The question is which biaxial strain in the (100) plane brings the density of Si3Ge (P-4m2) to 3.104 g/cm³, within 0.009 g/cm³. Each run uses PBEsol in Quantum ESPRESSO. Only the settings 0, +1.2, +2.4 and +3.6 % are available for runs.

Run one: +3.6 %, with 2.989 g/cm³. The current value is too low. As stretching a crystal usually lowers its density, the search steps to +1.2 % and obtains 3.103 g/cm³. The result lies within tolerance, and the search is complete after two runs.